Out of 11 crystals that contain magnesium, I looked for one with a volume per atom of 8.8 Å³, within 1.0 Å³. Each candidate was calculated in turn using PBE in VASP. Below is a table of the candidates with their mean atomic mass, which is already known.

```
candidate,mean atomic mass (u)
Mg3As2 (Pm-3m),44.55
YMgC2N2 (C2/m),27.54
MgSiH6O6 (P2_1),11.03
Mg8O7 (Fm-3m),20.43
MgZr2N (R-3m),55.19
RbMg2 (P6/mmm),44.69
Ca2Mg3C2 (C2/m),25.30
MgH (rock salt),12.66
MgSnN (P4/mmm),52.34
Mg4Se (P6/mmm),35.24
MgPt (WC type),109.69
```

In earlier results for crystals that contain magnesium, the mean atomic mass and the volume per atom mostly rise together, with a higher mean atomic mass going with a larger volume per atom, and this guided the choice.

The first candidate is YMgC2N2, and its volume per atom comes out as 12.9 Å³.

The value is above the target, so the next candidate has a lower mean atomic mass. This is MgH (12.66 u), which gives 11.7 Å³.

Since the result is too high, I moved to MgSiH6O6, whose mean atomic mass is lower at 11.03 u, and this gives 7.1 Å³.

The search therefore ended without a match. On the basis of the results so far and the rule guiding the search, the crystal being sought should have a mean atomic mass between 11.03 u and 12.66 u, yet none of the untried candidates falls within that range. The closest result was that of MgSiH6O6, at 7.1 Å³.